## Finding the thickness of a hydrogen-capped film with (0001) faces that gives Si (P6_3/mmc) a chosen minimum direct gap

For Si (P6_3/mmc), the minimum direct gap depends on thickness of a hydrogen-capped film with (0001) faces. Which value gives 2.567 eV, within 0.040 eV? GLLB-SC calculations in GPAW decide. The geometry was not relaxed here. That step used PBE beforehand. Each run must use one of the listed settings. These are 6.4, 9.5, 12.7 and 15.9 Å.

We start at 12.7 Å. The result is 1.953 eV.

That is too low. One run does not show which way to go. So a second run follows at 15.9 Å. It gives 1.837 eV.

Wrong direction. We turn around and try 9.5 Å, which gives 2.150 eV.

That step went the right way, but not far enough. So 6.4 Å, further on, comes next. It gives 2.583 eV.

The result matches 2.567 eV within the tolerance. We stop here.